We look for the pressure at which SrCaHf2O6 (P4/mmm) has a lattice parameter a of 4.059 Å, within 0.004 Å. The runs use optB88-vdW in CP2K. The calculations are restricted to the settings 0, 2.5, 5 and 10 GPa.

A first calculation at 0 GPa returns 4.095 Å.

The current result is too high. It is known that pressure usually shortens the lattice parameters. The search therefore moves to 2.5 GPa, which yields 4.075 Å.

The linear estimate from the last two runs is about 4.5 GPa. The next run is at the nearest setting, 5 GPa, and gives 4.057 Å.

The result lies within the tolerance, and the search stops here, after three runs.